### Which of the crystals of space group I-4m2 has the Young's modulus we want

Finding which of the 10 crystals of space group I-4m2 has a Young's modulus of 82.0 GPa, within 5.0 GPa, meant calculating the candidates one after the other, which I did with PET-OMat-S in UPET 0.3.1. Earlier calculations give the mean nearest-neighbour distance for every candidate, and I have collected these in the following table.

| candidate | mean nearest-neighbour distance (Å) |
|---|---|
| Hg5Se3S2 | 2.653 |
| CaMnFeP2 | 2.384 |
| Ge5Sn2Pb3 | 2.739 |
| LaMnRuSi2 | 2.574 |
| Ga3SbAs2 | 2.541 |
| CsRb2Ga9 | 2.870 |
| CaCoNiSn2 | 2.693 |
| In3AsP2 | 2.603 |
| AlGa2In2Sb5 | 2.741 |
| AlGa2AsP2 | 2.407 |

The choice was guided by earlier results for crystals of space group I-4m2, where those with a larger mean nearest-neighbour distance mostly have a lower Young's modulus.

For Hg5Se3S2, the first one I calculated, the result was 40.6 GPa. That is too low, so next I took a crystal with a smaller mean nearest-neighbour distance: Ga3SbAs2, whose mean nearest-neighbour distance is 2.541 Å. It gave 82.5 GPa. That makes this crystal the one being looked for, and the search stops here.